A mean nearest-neighbour distance of 1.9179 Å, to within 0.0300 Å, is sought among 12 crystals that contain zinc. Each candidate in turn is calculated with MACE-MPA-0 in MACE. The search is guided by the mean atomic mass, known for all candidates and given below.

| candidate | structure | mean atomic mass (u) |
|---|---|---|
| ZnHg2Te2S | P3m1 | 125.64 |
| ZnAu | NiAs type | 131.18 |
| Mg2ZnGeO4 | Amm2 | 31.33 |
| ZnCdPb10Te12 | C2/m | 157.54 |
| MgZn2HgO4 | Cm | 52.46 |
| ZnCu2GeSe4 | I-42m | 72.62 |
| ScZnAlPd | F-43m | 60.93 |
| MgZn2Se3 | P3m1 | 65.33 |
| ZnWO4 | P2/c | 52.20 |
| Zn4HgS5 | R3m | 62.24 |
| Zn2Al3GaO8 | Cm | 29.24 |
| ZnSiAsP | I2_12_12_1 | 49.84 |

Previous work on crystals that contain zinc shows that a higher mean atomic mass usually goes with a larger mean nearest-neighbour distance. Within crystals that contain zinc, this serves as a guide when choosing which candidate to calculate.

The first calculation, for ZnHg2Te2S, yields 2.6926 Å. The result is above the target, which points to a crystal with a lower mean atomic mass. ZnSiAsP, whose mean atomic mass is 49.84 u, gives 2.3428 Å. The value is too high. A crystal with a lower mean atomic mass is taken next, Zn2Al3GaO8 (29.24 u), and gives 1.9207 Å. The search therefore ends here, after three runs, with this crystal as the answer.